At which pressure does BeTe (zinc blende) attain a density of 5.22 g/cm³, within a tolerance of 0.01 g/cm³? Calculations with PBEsol in VASP 6.6.1 are used to answer this. The set of admissible settings is restricted to 0, 0.5, 1, 1.5 and 2 GPa.

An initial calculation at 0 GPa yields 5.13 g/cm³. The present value is too low. As pressure raises the density, the appropriate next setting is 1 GPa. The calculation at this setting gives 5.22 g/cm³. This result is within the tolerance, and the search ends after two runs.